Sought among 13 point defects in crystals that contain oxygen: a substitution energy of -3.7 eV, within 0.3 eV. Candidates are calculated one at a time with MACE-MPA-0 in MACE.

Earlier calculations give the change in volume per atom of each candidate:

```
candidate  crystal structure                                                                defect  change in volume (%)
Y2Si2O7               P2_1/m                                             S-doped, cell of 44 atoms                   1.9
La2SeO2                P-3m1                                            As-doped, cell of 30 atoms                  -0.1
NaTi2BiO6                 R3                                            In-doped, cell of 40 atoms                   2.1
Ca3SiO                  Imma                                             S-doped, cell of 30 atoms                   4.4
AlGaCu2O4              P-3m1  Sn-doped, −1.2% biaxial strain in the (0001) plane, cell of 32 atoms                   1.9
GdTaO4                  C2/c                                             N-doped, cell of 24 atoms                   0.3
GeSn3O8                 Immm                                            Bi-doped, cell of 24 atoms                   3.3
ZnCdSiO4          I2_12_12_1                                            In-doped, cell of 28 atoms                   4.4
AlAgO2                Pna2_1                                             S-doped, cell of 32 atoms                   3.2
Sr2TaGaO6               I4/m                                             N-doped, cell of 40 atoms                   0.5
CsO2                  I4/mmm                                            Ba-doped, cell of 24 atoms                  -3.7
LaAl2BiO6                R32                                            Zr-doped, cell of 40 atoms                  -1.1
AlInCdO4                Imma                                             P-doped, cell of 28 atoms                   3.7
```

In earlier results for point defects in crystals that contain oxygen, changes in volume per atom and substitution energies mostly rise together: a larger change in volume per atom usually means a higher substitution energy. This guides the choice.

1. For Bi-doped GeSn3O8, the first candidate, substitution energy is 2.6 eV.
2. The result is too high, which points to a smaller change in volume per atom. The next candidate is therefore Zr-doped LaAl2BiO6, with a change in volume per atom of -1.1 %, and it gives -3.9 eV.

Close enough to -3.7 eV, so this is the crystal sought.